**Finding the biaxial strain in its plane that gives VSnSe4 (single layer) the wanted work function**

We look for the biaxial strain in its plane that gives VSnSe4 (single layer) a work function of 5.32 eV, within 0.03 eV, using PBEsol calculations in GPAW with local orbitals. Keep in mind that calculations are possible at -1.6, 0, +0.8 and +1.6 % only.

A first calculation at 0 % yields 5.37 eV. This is too high, and a single run does not show which way to go, so a second run is made at +0.8 %. It gives 5.43 eV. Wrong direction. On the other side, at -1.6 %, the result is 5.24 eV. Between the neighbouring settings -1.6 % and 0 %, the results bracket 5.32 eV, yet both miss the tolerance. Of the two, 0 % comes closest with 5.37 eV. Interpolating linearly, the target would be reached near -0.62 %.